Calculations with AM05, carried out in SIESTA 5.4.2 for one candidate after another, are used to find which of 15 films that contain copper has a work function of 4.53 eV within 0.02 eV. The table that follows lists the mean nearest-neighbour distance of each candidate, taken from earlier calculations.

| candidate | crystal structure | film | mean nearest-neighbour distance (Å) |
|---|---|---|---|
| NiCuSb2(10-10) | P-3m1 | 7.0 Å | 2.5093 |
| Cu3SeO2(101) | – | 8 Å, Se at the surface | 1.9808 |
| Cu3Pt(111) | Cu3Au type | 8.5 Å | 2.5574 |
| Al2CuAg2(001) | Immm | 13.6 Å | 2.6672 |
| NiCu2Sn(010) | P2_1/m | 8.6 Å | 2.5447 |
| Cu2Au2SnSb(001) | – | 13 Å, Sb at the surface | 2.6921 |
| AlCu6Sn(0001) | – | 8 Å, Al at the surface | 2.5802 |
| CuAuSn(001) | – | 13 Å, Sn at the surface | 2.6954 |
| Cu2Au2SiSn(001) | – | 13 Å, Si at the surface | 2.5967 |
| Cu6SnSb(0001) | – | 8 Å, Sb at the surface | 2.5871 |
| Co2Cu5Pt7(11-20) | – | 10 Å, Co at the surface | 2.5509 |
| Cu5Ag2Pt7(11-20) | – | 10 Å, Ag at the surface | 2.6370 |
| InCu2Sb(11-20) | P-6m2 | 6.3 Å | 2.5644 |
| Ni2Cu5Pt7(11-20) | – | 10 Å, Ni at the surface | 2.5379 |
| InCu6Sn(0001) | – | 8 Å, In at the surface | 2.5917 |

Among films that contain copper, a larger mean nearest-neighbour distance has mostly gone together with a smaller work function in earlier results, and the search makes use of this.

For Cu6SnSb(0001), the first candidate, the calculation gives 4.32 eV.

Since the value falls short of the target, the search moves to NiCuSb2(10-10), whose mean nearest-neighbour distance of 2.5093 Å is smaller. Its result is 4.53 eV.

The calculation for NiCuSb2(10-10) gives 4.53 eV, which meets the target. In all, two runs were needed.